# Protocol: the biaxial strain in the (0001) plane needed for a target band gap of SrHfO3 (R-3)

The question is at which biaxial strain in the (0001) plane the band gap of SrHfO3 (R-3) reaches 4.613 eV, within 0.010 eV. I answer it with PBEsol calculations in the unnamed plane-wave code. My calculations are restricted to the settings -1, 0, +1 and +2 %, so I cannot evaluate any value in between.

The first run, at 0 %, gives 4.549 eV. The value is below the target, and one run does not show the direction. A second run at −1 % gives 4.620 eV. That meets the target of 4.613 eV within the tolerance, and the search ends after two runs.